At which thickness of a film with (110) faces does the band gap of GaCuSe2 (I-42d) reach 1.53 eV, within 0.03 eV? Runs with PBE+U in the unnamed plane-wave code answer this. Runs are restricted to 4, 6, 8 and 10 Å, and the search is confined to these settings.

The search begins at 10 Å, with a result of 1.45 eV.

The opening run, at the extreme setting, gave a value below the target. That leaves settings on a single side, and 8 Å came next, with a result of 1.53 eV. At 8 Å, the value of 1.53 eV meets the target of 1.53 eV, after two runs in all.